Which of 9 crystals that contain tungsten has a Fermi velocity of 3.941 ×10⁵ m/s, within 0.100 ×10⁵ m/s? To find out, we calculate the Fermi velocity of one candidate after another with r2SCAN+rVV10 in the unnamed plane-wave code.

To guide the choice, the table below gives the known mean atomic mass of every candidate.

```
candidate        mean atomic mass (u)
Ti2NiW (P4/mmm)                  84.6
ZrWSi2 (P-6m2)                   82.8
ZrWGe2 (P-6m2)                  105.1
CoW (P4/mmm)                    121.4
Ti2InW (P4/mmm)                  98.6
Ti2CuW (P4/mmm)                  85.8
WMoN2 (P3m1)                     77.0
CuW (P4/mmm)                    123.7
TaW (Cmmm)                      182.4
```

The choice of candidates is guided by earlier results for crystals that contain tungsten, in which a higher mean atomic mass mostly came with a higher Fermi velocity. Starting with Ti2NiW, we obtain a Fermi velocity of 3.558 ×10⁵ m/s. This is too low, so a crystal with a higher mean atomic mass is next: Ti2InW, whose mean atomic mass is 98.6 u. It gives 3.652 ×10⁵ m/s. Since the value is too low, the next candidate is ZrWGe2, with a higher mean atomic mass of 105.1 u. Its result is 3.949 ×10⁵ m/s. This is the crystal that was looked for, so the search ends here.